Finding the pressure that gives KLaTiO4 (P4/nmm) a chosen lattice parameter c

At which pressure does the lattice parameter c of KLaTiO4 (P4/nmm) reach 13.15 Å, within 0.02 Å? Calculations with LDA in CP2K 2026.2 answer this. Calculations are available only at the following settings: 0, 2.5, 5 and 7.5 GPa.

The search begins at 0 GPa, where the result is 13.26 Å. The value so far is too high. Since pressure usually shortens the lattice parameters, the next setting should lie on the side this indicates, so we try 5 GPa. It gives 13.04 Å.

Taking the last two runs and joining them with a straight line, we expect the target at roughly 2.5 GPa. The closest available setting, 2.5 GPa, gives 13.14 Å. The search therefore ends after three runs, since the result is within the tolerance.

All the runs discussed so far appear in the table below, listed in the order they were done.

| pressure (GPa) | c (Å) |
|---|---|
| 0 | 13.26 |
| 5 | 13.04 |
| 2.5 | 13.14 |